Our task is to find the thickness of a film with (11-20) faces at which Zn4TeS3 (P3m1) has a minimum direct gap of 2.9 eV, within 0.1 eV. Calculations with PBEsol, run in Quantum ESPRESSO 7.5, will answer it. The choice is restricted to 3.9, 5.9, 7.8 and 9.8 Å, since these are the only settings at which a run can be made.

Starting at 7.8 Å, we find 2.0 eV. We are below the target, and one run cannot show the way. A second run, at 9.8 Å, gives 1.7 eV. The last step went the wrong way, so we turn to 5.9 Å, on the other side. This gives 2.2 eV. We moved in the right direction, but too little. The next run, further on at 3.9 Å, gives 2.9 eV. That is close enough to the target of 2.9 eV, so we stop.